To find which of 8 crystals that contain chromium reached a formation energy of -1.8476 eV/atom, within 0.0600 eV/atom, candidates were calculated singly with PBE in SIESTA. Each candidate's mean atomic mass was already available and is listed below.

```
candidate	mean atomic mass (u)
CrGaO3 (R3c)	34
Cr3SnN (Pm-3m)	58
CrCoCu (Imm2)	58
Ti2CrWC4 (R-3m)	47
CrSnO3 (R3c)	44
CrAuTe2 (P-3m1)	126
Ti2CrMo3N6 (P-31m)	43
TiCr2Mo3N6 (P-31m)	44
```

For crystals that contain chromium, earlier results suggested that a higher mean atomic mass usually meant a higher formation energy, so the search followed that lead.

The calculation for Ti2CrMo3N6, the first candidate, gave -1.0623 eV/atom. That was too high, so the next candidate had a lower mean atomic mass: CrGaO3, with 34 u. It gave -1.8833 eV/atom. With that result, the search had found its crystal after two runs.